At which biaxial strain in the (0001) plane does Cs4Au6S5 (P31m) have a density of 6.397 g/cm³, within 0.010 g/cm³? To be answered by PET-MAD-S 1.6+D3(BJ) calculations in UPET 0.3.1. Runs are available only at 0, +1.5, +3 and +4.5 %.

The first calculation, at 0 %, gives 6.555 g/cm³. The result is too high, and stretching a crystal usually lowers its density. That points to +1.5 %, which was run next and gives 6.502 g/cm³. Estimate by straight line: +4.5 %. Next run at +4.5 %: 6.374 g/cm³. The results at +1.5 % and +4.5 % enclose the target, so +3 % is next. Result: 6.439 g/cm³. Between +3 % and +4.5 %, which are neighbours among the available settings, the result passes 6.397 g/cm³, but neither run is within tolerance. Best available: +4.5 %, 6.374 g/cm³. Estimated crossing by linear interpolation: about +4.0 %.

The runs so far are listed below in chronological order.

| strain (%) | density (g/cm³) |
|---|---|
| 0 | 6.555 |
| 1.5 | 6.502 |
| 4.5 | 6.374 |
| 3 | 6.439 |